Using VASP with PBE, we search for the biaxial strain in the (100) plane at which the density of Al3GaO6 (Cm) comes to 4.16 g/cm³ within 0.01 g/cm³. Runs are only possible at the following settings: -2, -1, 0, +1 and +2 %.

The search begins at 0 %, with a result of 4.08 g/cm³. So far the value is too low. Since stretching a crystal usually lowers its density, the next run moves to the side that this points to, with -1 %, and gives 4.12 g/cm³. A straight line through the last two runs reaches the target at about -2.0 %. The nearest available setting is -2 %, which gives 4.16 g/cm³. This is close enough to the target of 4.16 g/cm³, within the tolerance, and the search ends after three runs.